### TaNb3As2P2 (Pmm2): locating a target density as a function of biaxial strain in the (001) plane

A target density of 8.55 g/cm³ for TaNb3As2P2 (Pmm2), within 0.02 g/cm³, is approached by varying the biaxial strain in the (001) plane, with each run computed using PET-MAD-S 1.6 in UPET 0.3.1. No settings other than -3.6, -2.4, -1.2 and 0 % were available for the calculations.

The first run, at -1.2 %, gives 8.44 g/cm³. The current value was too low. Given that stretching a crystal usually lowers its density, a run at -2.4 % was carried out, and 8.54 g/cm³ was found. The result falls within the tolerance, and the search was terminated at this point.